Hunting through crystals of space group R3m for a target mean nearest-neighbour distance

The task: find among 13 crystals of space group R3m one whose mean nearest-neighbour distance is 2.48 Å, within 0.03 Å. I worked through the candidates one at a time with SCAN in VASP. Each candidate's mean atomic mass was available before the search:

| candidate | mean atomic mass (u) |
|---|---|
| MgGeN2 | 31 |
| Ge9Sn | 77 |
| GaBN2 | 27 |
| AlInSbN | 69 |
| ZrAlAg2BO6 | 40 |
| ZnAlPS | 39 |
| Tl3AsSe3 | 132 |
| B5As2P3 | 30 |
| NbCrCN | 43 |
| AlGa3SbP3 | 56 |
| MgSnN2 | 43 |
| Si3Pb | 73 |
| Hg2SeS | 128 |

To pick the next candidate, I leaned on a pattern seen in earlier results for crystals of space group R3m: where the mean atomic mass is higher, the mean nearest-neighbour distance is mostly larger as well. The first candidate is Hg2SeS, and its mean nearest-neighbour distance comes out as 2.58 Å. The value is too high, so the next candidate has a lower mean atomic mass: Ge9Sn, at 77 u, giving 2.48 Å. That value is what I was looking for, so the search ends with this crystal.